Searching crystals that contain sulfur for a given band gap

I ask which of 11 crystals that contain sulfur has a band gap of 0.77 eV, within 0.05 eV, and calculate the band gap for one candidate at a time with PBEsol+D3(BJ) in SIESTA 5.4.2. The table below gives the known mean atomic mass of all candidates.

```
candidate          mean atomic mass (u)
Zn4Te2SeS (P-42m)                  78.5
Zn3TeS2 (P3m1)                     64.6
MgZnIn4S8 (F-43m)                  57.5
SrAgSF (P4/nmm)                    61.6
Zn2TeS (P6_3mc)                    72.6
AlGa2InS6 (R3)                     47.4
Ga4TeSeS2 (P3m1)                   68.7
Cd3HgSe2S2 (Pmm2)                  95.0
SrBiS2F (P4/nmm)                   75.9
MgCdS2 (P-4m2)                     50.2
Mg2TeS (P6_3mc)                    52.1
```

Among crystals that contain sulfur, a higher mean atomic mass has mostly gone with a smaller band gap in earlier results. I let this guide which candidate to try.

I start with MgCdS2 and obtain 2.21 eV. The value exceeds the target. Next comes SrBiS2F, with a higher mean atomic mass of 75.9 u, and it gives 0.78 eV. So this is the crystal the search was meant to find.